For InSe (R3m), we look for the share of In replaced by Al at which the volume per atom equals 26.017 Å³ within a tolerance of 0.200 Å³. The answer is found by running r2SCAN+D3(BJ) calculations in VASP at several settings. Because runs are possible only at 0, 25, 50, 75 and 100 %, any setting outside this list lies beyond what the data set can address.

A first calculation at 50 % returns 27.007 Å³. The result is too high, but one run cannot show which way the setting should change, so the next calculation is done at 75 %. It gives 25.911 Å³. That result lies close enough to the target of 26.017 Å³, and no further runs were needed. The interpolated setting for exactly 26.017 Å³ lies at about 72.6 %.